## Setting the in-plane stress of SrGaSiH (P3m1) by adjusting the biaxial strain in the (0001) plane

The in-plane stress of SrGaSiH (P3m1) should come to −4.283 GPa, within 0.400 GPa. Runs with r2SCAN+D3(BJ) in GPAW 26.7.0 search for the biaxial strain in the (0001) plane that gives it. Settings are limited to -2, -1, +1 and +2 %.

Starting at −1 % gives −1.919 GPa. Because more stretching needs more tensile stress, a value that is too high points to −2 % as the next setting. It gives −4.011 GPa. That is close enough to the target of −4.283 GPa, and the search stops after two runs.